**Tuning the mean nearest-neighbour distance of Hf3GeO8 (C2/m) by share of Hf replaced by Si**

Calculations with PBE in GPAW 26.7.0 are used to find the share of Hf replaced by Si at which Hf3GeO8 (C2/m) attains a mean nearest-neighbour distance of 1.815 Å, to within 0.008 Å. Runs can be carried out at 0, 33.3, 66.7 and 100 %, and at no other setting.

A first calculation at 100 % yields 1.794 Å.

The value from the first run, made at the end of the available range, is too low. The search accordingly moves to the settings that remain on one side, beginning with 66.7 %, which gives 1.832 Å.

The search concludes without success. The target of 1.815 Å lies between the values for the adjacent settings 66.7 % and 100 %, and both miss it by more than the tolerance. The closer value, 1.832 Å, belongs to 66.7 %. A linear estimate puts the required setting at about 82 %.